TaNb4Ru5 (P2/m): reaching a target mean nearest-neighbour distance by varying the strain along [001] under uniaxial stress

The aim is a mean nearest-neighbour distance of 2.630 Å for TaNb4Ru5 (P2/m), within 0.001 Å, by changing the strain along [001] under uniaxial stress. Each setting was calculated with PBEsol, using VASP 6.6.1. Since the calculations can only be done at 0, +0.8, +1.6 and +2.4 %, the question really comes down to which of these settings gets closest.

Starting at 0 %, the value is 2.627 Å.

The current result is too low, and stretching a crystal usually moves its atoms apart. Putting those two together, the next setting to try was +0.8 %. It gave 2.630 Å. Since this is within the tolerance, the search is finished, with two runs in total.